The task is to find, among 13 crystals that contain copper, a crystal with an elastic constant C33 of 262.00 GPa, give or take 9.00 GPa. Calculations with MACE-MPA-0, carried out in MACE, are made for one candidate after another. Each candidate's volume per atom is available from earlier calculations, and the table that follows sets these values side by side.

```
candidate,volume per atom (Å³)
Cu3Ag3Sn2 (R3m),17.095
La2CuP2Se (P-6m2),30.851
Co3Cu (P4/mmm),11.202
InCu6Sn (P4/mmm),14.416
NiCu2Pt (I4/mmm),12.732
CuIr (WC type),13.361
In2NiCu2Au (P3m1),15.841
La2Cu2Ag (P4/mbm),23.750
InNiCu (P3m1),14.617
InCuPd (P3m1),16.230
Ta2InCuO6 (R32),12.640
CuIr (P3m1),13.468
TaAl5CuW (P4/mmm),14.758
```

In earlier results for crystals that contain copper, a larger volume per atom has mostly been accompanied by a lower elastic constant C33. We use this trend to decide which of the candidates to examine.

For the first candidate, InCu6Sn, the elastic constant C33 is found to be 147.13 GPa. That result is too low, so a crystal with a smaller volume per atom comes next: Co3Cu, whose volume per atom is 11.202 Å³. It gives 257.26 GPa. With that, the search is over, since this crystal matches the target within the tolerance after two runs.